For HfSiC2 (R3m), we look for the biaxial strain in the (0001) plane that gives a mean nearest-neighbour distance of 1.958 Å within 0.001 Å, using SCAN calculations in GPAW. The setup permits runs at -2.4, -1.2, 0, +1.2 and +2.4 %. No intermediate or further settings enter the calculation.

We begin with a run at 0 %. It gives 1.965 Å. So far the value is too high. We know that stretching a crystal usually moves its atoms apart. The next run therefore uses −1.2 % and returns 1.958 Å. The result meets the target of 1.958 Å within the tolerance, so the search stops here.